Among 12 crystals that contain zirconium, one with a minimum direct gap of 1.53 eV within 0.05 eV is searched for. Each candidate is calculated in turn with r2SCAN+rVV10 using VASP. The calculations were based on structures previously relaxed with PBE+D3(BJ). The candidates are listed with their known mean atomic mass.

```
candidate            mean atomic mass (u)
Zr2Hf2SnS10 (P-3m1)                 65.25
ZrHf3Se8 (P-3m1)                   104.87
ZrTiO4 (P-3m1)                      33.85
ZrHf3Se2S6 (Pm)                     81.42
ZrHfSn3Se5S5 (P3m1)                 78.73
ZrSnS4 (P3m1)                       56.36
ZrSO (P-4m2)                        46.43
ZrHfSe4 (C2/m)                      97.60
ZrSnSe3S (P3m1)                     79.82
ZrSeS (P-3m1)                       67.42
ZrSn4Se10 (P-3m1)                   90.38
ZrHfS4 (C2/m)                       66.33
```

Earlier results for crystals that contain zirconium show that those with a higher mean atomic mass mostly have a smaller minimum direct gap. This is used to guide the choice of candidates. ZrHfS4 is calculated first, giving 1.02 eV. The result is too low. ZrSnS4, whose mean atomic mass is lower at 56.36 u, follows and gives 1.82 eV. A straight line through the last two points meets the target at a mean atomic mass of about 59.97 u. The nearest remaining crystal is Zr2Hf2SnS10 (65.25 u), which gives 1.75 eV. The search is recorded as unsuccessful after three runs. The mean atomic mass of the wanted crystal should lie between 65.25 u and 66.33 u, as inferred from the results and the rule that guided the search. Among the untried candidates, none has a mean atomic mass in that range. Of the computed crystals, Zr2Hf2SnS10 came closest, at 1.75 eV.